The goal is an effective electron mass of 2.328 mₑ, within 0.040 mₑ, among 11 crystals that contain scandium. The candidates are calculated one by one with PBEsol in VASP. Structure relaxation was done separately with PBE before the calculations shown here.

We start from the band gap of each candidate, which earlier calculations provide, as shown in the following table.

```
candidate	band gap (eV)
LaSc2BiO6 (P3m1)	1.67
Sc3BiO6 (R3)	3.02
Sc3InN4 (R-3m)	0.60
ScGaO3 (C2/m)	3.83
Sc2ZnO4 (spinel)	2.89
ScAlGa2N4 (P-42m)	2.36
Y2ScInN4 (R3m)	0.80
Sc2SiGeO7 (Cm)	4.33
LaYSc2O6 (P3m1)	3.48
Sc3Zn2GaO8 (Cm)	2.55
LuSc3Al2Ga2O12 (R3)	4.27
```

For crystals that contain scandium, earlier results suggest that the band gap and the effective electron mass mostly rise together, so those with a larger band gap tend to have a larger effective electron mass. This guides the choice.

Starting with ScGaO3, the effective electron mass is 0.561 mₑ.

Below target. The next choice is Sc2SiGeO7, with a larger band gap of 4.33 eV. Its result is 2.304 mₑ.

With this result the search is complete, as this crystal is the one we set out to find.